Using the unnamed code with r2SCAN+D3(BJ), I searched for the share of Se replaced by Te at which the mean nearest-neighbour distance of Ga4Se3S (Cm) comes to 2.404 Å, within 0.004 Å. The runs are limited to the following settings: 0, 33.3, 66.7 and 100 %.

Starting at 33.3 % gives 2.437 Å.
The value is above the target, but one run says nothing about the slope. A second run at 66.7 % gives 2.456 Å.
Wrong direction. Going to the other side, at 0 %, gives 2.406 Å.
Good enough. The search ends here, after three runs in total.